# Matching a set ionisation energy within a group of films with (110) faces

Task: find which of 11 films with (110) faces has an ionisation energy of 8.04 eV within 0.08 eV, calculating the ionisation energy with PBEsol in GPAW for one candidate at a time.

Earlier calculations give the mean nearest-neighbour distance of each candidate:

| candidate | crystal structure | film | mean nearest-neighbour distance (Å) |
|---|---|---|---|
| CuCl(110) | zinc blende | 3.8 Å | 2.210 |
| CdO(110) | zinc blende | 9.0 Å | 2.132 |
| ZnSnP2(110) | I-42d | 8.0 Å | 2.376 |
| TaAlO4(110) | I4_1md | 4.6 Å | 1.842 |
| CuBr(110) | zinc blende | 15.8 Å | 2.388 |
| Zn2CdO3(110) | Cmc2_1 | 10.1 Å | 1.964 |
| GaAs(110) | zinc blende | 8.0 Å | 2.449 |
| CuI(110) | zinc blende | 18.9 Å | 2.560 |
| YScInN3(110) | I4mm | 4.7 Å | 2.206 |
| SnS(110) | rock salt | 12.2 Å | 2.647 |
| BaS(110) | rock salt | 13.7 Å | 3.057 |

Guide: for films with (110) faces, earlier results show a lower ionisation energy mostly where the mean nearest-neighbour distance is larger.

Start with CuI(110): 4.65 eV.

Below the target, so a smaller mean nearest-neighbour distance is needed: TaAlO4(110), at 1.842 Å, gives 8.03 eV.

So this crystal is the one sought.